**Finding the strain along the line at right angles to a shortest lattice vector under uniaxial stress that gives GeSb2Te3S (single layer) a set film height**

At which strain along the line at right angles to a shortest lattice vector under uniaxial stress would the film height of GeSb2Te3S (single layer) come to 10.846 Å, within 0.006 Å? We answered this with r2SCAN runs in GPAW 26.7.0. Runs were possible only at -3, -1.5, 0, +1.5 and +3 %.

We started at 0 %, which gave 10.895 Å. The result exceeded the target. To find the direction, a second run followed at −1.5 %, which gave 10.944 Å. A straight line through the last two runs reached the target at about +1.5 %. The nearest available setting was +1.5 %, which gave 10.864 Å. The direction was right but the step too small, so we tried +3 %. This gave 10.834 Å. No setting met the tolerance. The target of 10.846 Å lay between the results for +1.5 % and +3 %, which are neighbouring settings, but neither was close enough. The closest was +3 %, at 10.834 Å, and a straight line between the two results reached the target at about +2.4 %.